**Screening crystals that contain iodine by Young's modulus**

The target is a Young's modulus of 99.18 GPa, within 1.00 GPa, and the candidates are 13 crystals that contain iodine. Calculations with PET-MAD-S 1.6 in UPET are run for one of them at a time. Earlier calculations give the volume per atom of each candidate, as listed below.

| candidate | structure | volume per atom (Å³) |
|---|---|---|
| CsPbIF2 | Pmmm | 31.31 |
| Cs4Au4I7Br5 | Cmm2 | 38.81 |
| Cs2GeSnI6 | P4/mmm | 45.11 |
| NaAgICl | P4/mmm | 26.61 |
| NaCuAg2I4 | P-42m | 34.81 |
| K2AgI3 | P-3m1 | 38.02 |
| Bi2SeSI2 | Pmc2_1 | 33.86 |
| Cs4Pb4I9Br3 | Pm | 44.30 |
| Cs4Sn3PbI12 | Im-3m | 48.95 |
| LiNiIO6 | P312 | 10.88 |
| KLi3Tl2I3Br3 | Cm | 31.13 |
| CaIF | P4/nmm | 24.15 |
| LaSc2S4I | P4/mmm | 31.01 |

Earlier results for crystals that contain iodine show that those with a larger volume per atom mostly have a lower Young's modulus, and this guides the choice.

1. First we calculate LaSc2S4I and obtain 23.58 GPa.
2. The value falls short, so we go to LiNiIO6, whose volume per atom of 10.88 Å³ is smaller. We obtain 98.92 GPa.

That matches the target of 99.18 GPa, so this crystal is the one sought.